Task: find the strain along [0001] under uniaxial stress at which CdHgTeSe (P3m1) has a mean nearest-neighbour distance of 2.664 Å (tolerance 0.001 Å). Calculations are run with Stillinger-Weber in LAMMPS 22 Jul 2025. No settings other than -1.5, -1, -0.5 and 0 % can be run.

The first run is made at 0 %. Result: 2.673 Å.

The value so far is too high. Since stretching a crystal usually moves its atoms apart, the next setting was taken on the side this indicates: −1 %, which gave 2.667 Å.

The linear estimate is about −1.50 %. Nearest setting: −1.5 %. Result: 2.664 Å.

This falls within the tolerance, so no further settings were tried.